Tuning the lattice parameter a of LaSc2BiO6 (P3m1) through the pressure

This search concerns LaSc2BiO6 (P3m1). We want its lattice parameter a to come to 3.630 Å, within 0.002 Å, by choosing the pressure. Each setting is calculated with PBE in VASP. Settings in between cannot be run. The allowed settings are 0, 2.5, 5 and 7.5 GPa.

At 0 GPa, the first run gives 3.657 Å. Our value is too high. It is known that pressure usually shortens the lattice parameters. This points to 2.5 GPa as the next setting. With 2.5 GPa, the value is 3.642 Å.

Draw a straight line through the last two results. It meets the target near 4.5 GPa. The closest setting we can use is 5 GPa, which gives 3.629 Å. The result agrees with 3.630 Å within the tolerance. The search ends after three runs.